# Finding the biaxial strain in its plane that gives MoTeSe (single layer) the wanted effective electron mass

At which biaxial strain in its plane does the effective electron mass of MoTeSe (single layer) reach 0.467 mₑ, within 0.001 mₑ? I ran r2SCAN calculations in VASP to find out. The runs are limited to the following settings: 0, +1.2, +2.4 and +3.6 %.

Starting at 0 % gives 0.590 mₑ.

The value from the first run is too high, and that run used the end setting of the range. So the only settings worth trying are on the opposite side. With +1.2 % the result is 0.503 mₑ.

The last step went the right way but not far enough, so next is +2.4 %, further on. It gives 0.467 mₑ.

That is within the tolerance, so the search stops here.